Here we search for the biaxial strain in the (100) plane that gives ScAlSi2O7 (C2) a strain normal to the plane of -0.644 %, to within 0.100 %. The calculations are done with SevenNet-l3i5, using SevenNet 0.13.0. Only the following settings are open to us for calculations: -1.5, -0.75, +0.75 and +1.5 %. Any answer must come from one of these.

To start, we run the calculation at +1.5 %. It gives -1.241 %. Let us use what we know from physics. The current value is too low, and a crystal that is stretched in a plane usually gets thinner across it. That points us toward -0.75 %, and the calculation gives 0.628 %. If we draw a straight line through the last two results, it meets the target at roughly +0.78 %. We take the closest available setting, +0.75 %, and get -0.622 %. Because this is within the tolerance, the search is finished after three runs.

To keep track of the steps, all runs are collected here in the order they were carried out.

| strain (%) | normal strain (%) |
|---|---|
| 1.5 | -1.241 |
| -0.75 | 0.628 |
| 0.75 | -0.622 |